At what uniaxial strain along z does the energy above the undeformed crystal of ZnS (wurtzite) reach 8.8 meV/atom, within 0.4 meV/atom? Calculations with LDA in the unnamed code answer the question. The calculations could be run only at -3, -2.4, -1.8, -1.2 and -0.6 %.

The first run, at -1.8 %, gives 3.1 meV/atom.

The value stands too low at this point. Because the energy rises as the crystal is deformed further, the right move is clear. The search goes to -2.4 %. There it finds 5.6 meV/atom.

Right direction, not far enough. The search continues at -3 %, which yields 8.9 meV/atom.

That counts as a match for 8.8 meV/atom. The search stops after three runs.